The aim of this search is to find which of 9 crystals that contain zirconium has a band gap of 2.42 eV, within 0.04 eV. The band gap is calculated for one candidate at a time with B3LYP in VASP 6.6.1. The structures used here were relaxed beforehand with PBE+D3(BJ).

The table below gives the known mean atomic mass for every candidate.

```
candidate     structure  mean atomic mass (u)
ZrTiN2Cl2          Pmm2                 39.67
MgZrO3             P4mm                 32.71
Zr2SeS3            P3m1                 59.60
ZrTiI2N2           Pmm2                 70.15
ZrHfS4            P-3m1                 66.33
ZrHfSn3Se5S5       P3m1                 78.73
Zr2Sn3Se5S5        P3m1                 72.92
ZrSnSe2S2          P3m1                 72.00
Zr3Hf4TiS16       P-3m1                 64.52
```

For crystals that contain zirconium, a higher mean atomic mass has mostly been accompanied by a smaller band gap in earlier results. This relation is used to direct the search. The search started from ZrTiI2N2, for which the calculated band gap is 1.69 eV. The result lies below the target. Accordingly, Zr2SeS3 was selected, whose mean atomic mass of 59.60 u is lower. Its calculation yielded 1.65 eV. The result for Zr2SeS3 did not follow the rule of thumb and moved away from the target. The mean atomic mass is therefore not the sole determinant, and the search continues. As the value is too low, the search moved to a lower mean atomic mass, taking ZrTiN2Cl2 (39.67 u). The outcome was 2.44 eV. As this agrees with the target of 2.42 eV, the crystal in question is the one sought, found after three runs.